**Finding the thickness of a film with (11-20) faces at which Mg2Zn2SeS3 (P3m1) reaches a target minimum direct gap**

Which thickness of a film with (11-20) faces gives Mg2Zn2SeS3 (P3m1) a minimum direct gap of 3.43 eV? We accept results within 0.04 eV. The calculations use SIESTA with optB88-vdW. Before these calculations, all structures had been relaxed with r2SCAN. Only a fixed set of settings can be used. These are 3.9, 5.9, 7.9 and 9.9 Å.

Our first calculation is at 7.9 Å. It yields 2.85 eV. This is too low. One run does not show which way to go, so we try 9.9 Å. It gives 2.69 eV.

This moved away from the target. The next run is at 5.9 Å, on the other side. The result is 2.86 eV. The step helped, but too little. A run further on, at 3.9 Å, gives 3.43 eV. It is within the tolerance. So four runs were enough to reach the target.